**How the strain along [11-20] under uniaxial stress can be chosen to give AlBPN (P3m1) a required transverse strain**

We wish to determine the strain along [11-20] under uniaxial stress that brings the transverse strain of AlBPN (P3m1) to −0.118 %, to within 0.020 %. The calculations are made in VASP with PBE. In the present case, a calculation can be run at -1, -0.5, +0.5 and +1 % only.

Our starting point is −1 %, which gives 0.158 %. The current value is too high. From physics we expect the following: a crystal that is stretched in one direction usually shrinks across it. Following this, we continue with −0.5 % and obtain 0.080 %.

Assuming a straight line through the two most recent points, we expect the target at about +0.77 %. The run at +1 %, the nearest available setting, gives −0.160 %. The target lies between the results at −0.5 % and +1 %, so we next try +0.5 %, which lies between them. It gives −0.080 %. No available setting gives a result within the tolerance. The neighbouring settings +0.5 % and +1 % give results on either side of the target of −0.118 %, yet both miss it. Of these, +0.5 % comes closest, with −0.080 %. Interpolating linearly between them, we would expect the target at about +0.74 %.